For Ta2Nb2AsP3 (Pmm2), the strain along [100] under uniaxial stress is varied until the density comes to 8.950 g/cm³ within 0.007 g/cm³. Method: PET-OMat-S, program: UPET 0.3.1. No settings other than -2.4, -1.2, 0, +1.2 and +2.4 % can be run.

Starting at 0 %, a value of 9.028 g/cm³ is found. Result so far: too high. It is known that stretching a crystal usually lowers its density. Accordingly, +1.2 % was run next and gave 8.990 g/cm³. By a straight line through the two latest results, the target lies at about +2.5 %. The run at +2.4 %, nearest to it, gives 8.953 g/cm³. This is within the tolerance, and the search ends.